**On the strain along [110] under uniaxial stress required for a given density of ScInN2 (P4/mmm)**

At what strain along [110] under uniaxial stress does the density of ScInN2 (P4/mmm) reach 6.647 g/cm³, to within 0.004 g/cm³? This question is addressed here by calculations with PBEsol in GPAW 26.7.0. The set of settings at which calculations were possible is limited to -3, -2, -1 and 0 %.

The starting point is 0 %, for which the calculation returns 6.567 g/cm³. Given that the present result is too low, and given that stretching a crystal usually lowers its density, the appropriate next setting is −2 %. It gives 6.623 g/cm³.

The last two results, joined by a straight line, indicate a setting of about −2.9 %. The next run uses the closest available value, −3 %, and gives 6.649 g/cm³. This meets the target: at −3 %, the value is 6.649 g/cm³.

The following table gathers the runs described in this section, listed in the order in which they were performed.

| strain (%) | density (g/cm³) |
|---|---|
| 0 | 6.567 |
| −2 | 6.623 |
| −3 | 6.649 |